## Which of the crystals that contain titanium has the wanted maximum atomic spin moment

This exercise looks for a maximum atomic spin moment of 2.44 μB, within 0.08 μB, among 10 crystals that contain titanium. Candidates are run one after the other with SCAN in VASP. For each candidate the volume per atom is already known from previous calculations, as shown below.

```
candidate  structure  volume per atom (Å³)
TiCo       CsCl type                  13.3
Sr2TiRuO6       I4/m                  12.0
Ti3VN4         Pm-3m                   9.4
LaTiAl2O6      P-3m1                  11.5
TiAl         WC type                  16.5
HfTiCrN3        I4mm                  10.1
TiVP2           Imm2                  14.3
Ti2MnOs      Heusler                  13.8
SrEuTi2O6      Fm-3m                  11.9
TiGa2         P6/mmm                  15.3
```

Among crystals that contain titanium, a larger volume per atom has mostly gone with a smaller maximum atomic spin moment in earlier results. The search uses this to choose candidates. First we calculate TiAl: the maximum atomic spin moment is 0.53 μB. The result falls short of the target. We pick a crystal with a smaller volume per atom, TiVP2 at 14.3 Å³, and obtain 0.63 μB. This is too low, so the next candidate has a smaller volume per atom: Sr2TiRuO6, with 12.0 Å³. It gives 1.41 μB. We need a higher value and therefore a smaller volume per atom. The next candidate, HfTiCrN3 (10.1 Å³), yields 2.43 μB. This is the crystal the search was looking for.